# Matching a wanted effective hole mass across crystals of space group P-3m1 that contain phosphorus

Calculations with PBEsol in Quantum ESPRESSO, one candidate at a time, look for an effective hole mass of 0.176 mₑ within 0.020 mₑ among 10 crystals of space group P-3m1 that contain phosphorus.

From previous calculations, the candidates have the following minimum direct gaps:

| candidate | minimum direct gap (eV) |
|---|---|
| SrCa2P2 | 1.84 |
| BaMgAg2P2O8 | 2.92 |
| Mg3P2 | 1.76 |
| Ca3P2 | 1.65 |
| SrZn2P2 | 0.90 |
| CaZn2P2 | 1.03 |
| MgZn2P2 | 1.27 |
| CaCd2P2 | 0.85 |
| BaMg2P2 | 1.70 |
| BaZn2P2 | 0.78 |

In earlier results for crystals of space group P-3m1 that contain phosphorus, minimum direct gaps and effective hole masses mostly rise together: a larger minimum direct gap usually means a larger effective hole mass. This guides the choice. Candidate 1 is CaZn2P2, with an effective hole mass of 0.216 mₑ. The value is above the target, so the next candidate has a smaller minimum direct gap. This is SrZn2P2 (0.90 eV), which gives 0.210 mₑ. The result is too high, which points to a smaller minimum direct gap. The next candidate is therefore CaCd2P2, with a minimum direct gap of 0.85 eV, and it gives 0.170 mₑ. Close enough to 0.176 mₑ, so this is the crystal sought.